Using GPAW 26.7.0 with LDA, we search for the number of layers that brings the minimum direct gap of SnSe2 (CdI2 type) to 0.73 eV within 0.01 eV. All structures had been relaxed with PBE+D3(BJ) prior to these calculations. Only the settings 1, 2, 3 and 4 layers are admissible for the calculations.

At 1 layer, the initial calculation yields 0.99 eV. The opening run at the edge of the range produced a value that is too high. With one side excluded, the search continues at 2 layers, which yields 0.80 eV.

The change was in the right direction but too small. Moving further, to 4 layers, yields 0.73 eV. This value falls inside the tolerance, which concludes the search.